### Screening crystals of space group Amm2 for a specified transverse speed of sound

Candidates: 12 crystals of space group Amm2. Target: a transverse speed of sound of 1.255 km/s, within 0.090 km/s. Method PET-OMat-S, code UPET 0.3.1, one candidate per run. The mean nearest-neighbour distance of each candidate is known from previous calculations:

```
candidate,mean nearest-neighbour distance (Å)
Mn3Ni3Ge2,2.4961
IrMoO5,1.8995
Co5NiP3,2.1991
Ti3Ta2VN6,2.1266
Ta2W3CN4,2.2072
Mn3Ru3Ge2,2.6011
ZrCo2SnH6,1.7327
La2Zn6Ge2Sn,2.7003
TaWMo2P4,2.4703
RbKBaSr5,4.3132
Cu3Ag3Sn2,2.7523
Co2Ni2PdPt3,2.6275
```

For crystals of space group Amm2, previous results link a larger mean nearest-neighbour distance to a lower transverse speed of sound in most cases, which informs the next choice.

First calculated: Ta2W3CN4, at 3.535 km/s.

The value is above the target, so RbKBaSr5 comes next. Its mean nearest-neighbour distance, 4.3132 Å, is larger, and its result is 1.266 km/s.

This is the crystal that was looked for, after two runs.